Our task is to find the pressure at which ZnPbTe2 (R-3m) has a lattice parameter c of 21.213 Å, within 0.010 Å. We shall do this by running SevenNet-0 calculations in SevenNet 0.13.0. Runs are possible at 0, 0.5, 1 and 1.5 GPa, and at no other settings in between or beyond these.

We begin at 0 GPa, which gives 21.461 Å. So far the value is too high. Since pressure usually shortens the lattice parameters, the next setting to try is 1 GPa, which gives 21.288 Å.

The last two runs define a straight line, which crosses the target near 1.43 GPa. The closest setting on offer is 1.5 GPa. It gives 21.213 Å. This is within the tolerance, so we can stop. At 1.5 GPa we have 21.213 Å, after three runs in total.